Which of 12 crystals that contain yttrium has an effective hole mass of 0.599 mₑ, within 0.060 mₑ? The effective hole mass is calculated with PBE in FLEUR MaX-R8.1 for one candidate at a time. The structures entering these calculations are those obtained earlier by relaxation with PBEsol.

The table below lists the minimum direct gap of each candidate, taken from calculations made earlier.

| candidate | minimum direct gap (eV) |
|---|---|
| Y3Sc2GaN6 (P3m1) | 0.9 |
| YAl2InN4 (Pmm2) | 1.3 |
| Y2ScInN4 (P4mm) | 0.4 |
| Y2ScInN4 (Cm) | 1.4 |
| YGaP2 (P3m1) | 1.2 |
| YTaO4 (P2/c) | 4.5 |
| LuYAl2O6 (P4/mmm) | 3.7 |
| YAl2GaN4 (P-42m) | 2.6 |
| Y4InN5 (R-3m) | 1.2 |
| YGa2InO6 (P-3m1) | 2.3 |
| YScAl2N4 (P2/m) | 0.7 |
| YAlO3 (P3m1) | 3.1 |

For crystals that contain yttrium, previous results indicate that the effective hole mass is mostly larger where the minimum direct gap is larger. The search uses this to select candidates.

1. YGa2InO6 is taken first, with a result of 2.031 mₑ.
2. Too high a result calls for a smaller minimum direct gap. The choice falls on Y2ScInN4 (P4mm), whose minimum direct gap is 0.4 eV, and it gives 0.379 mₑ.
3. A straight line through the last two results puts the target at a minimum direct gap of about 0.7 eV. Among the crystals left, YScAl2N4 comes nearest, with 0.7 eV, and it gives 0.468 mₑ.
4. To raise the value, a crystal with a larger minimum direct gap is needed. Y3Sc2GaN6, with 0.9 eV, gives 0.571 mₑ.

The value matches 0.599 mₑ within the tolerance, so this is the crystal sought.